Search among crystals that contain zirconium for a given maximum zone-centre phonon frequency without LO shift

Task: among 16 crystals that contain zirconium, find one with a maximum zone-centre phonon frequency without LO shift of 278 cm⁻¹ (tolerance 20 cm⁻¹). Method: HSE06, in the unnamed code, one candidate per run. Values of bulk modulus from earlier calculations are as follows.

| candidate | bulk modulus (GPa) |
|---|---|
| ZrCuN2 (P3m1) | 185 |
| ZrNbC2 (P-3m1) | 282 |
| ZrTiC2 (P-3m1) | 251 |
| Zr3Al3NiCu2 (P-62m) | 133 |
| ZrC (rock salt) | 238 |
| ZrCoGe2 (P4/nmm) | 141 |
| ZrCdN2 (P3m1) | 178 |
| ZrNiGe2 (P4/nmm) | 127 |
| ZrPb2 (Cmcm) | 80 |
| Zr3Al3Cu2Pt (P-62m) | 140 |
| ZrV3C4 (Pm-3m) | 298 |
| ZrTaSi (P4/nmm) | 169 |
| ZrTa3C4 (Pmmm) | 321 |
| Zr3WSi2 (Fmm2) | 166 |
| ZrHf3N4 (P4/mmm) | 283 |
| Zr3Al3Cu2Rh (P-62m) | 136 |

Among crystals that contain zirconium, a higher bulk modulus has mostly gone with a higher maximum zone-centre phonon frequency without LO shift in earlier results. The choice of candidate follows this trend. Run 1, ZrHf3N4: 529 cm⁻¹. The result exceeds the target. Next: ZrCuN2, whose bulk modulus is lower (185 GPa). Result: 630 cm⁻¹. Against the rule of thumb, ZrCuN2 moved the result away from the target. Bulk modulus alone does not decide, and the search goes on. Since the last result is too high, the next candidate has a lower bulk modulus: ZrPb2, at 80 GPa, giving 158 cm⁻¹. Linear estimate from the last two results: bulk modulus about 107 GPa. Closest remaining candidate: ZrNiGe2, at 127 GPa. Result: 269 cm⁻¹. This crystal is the one sought, and the search ends.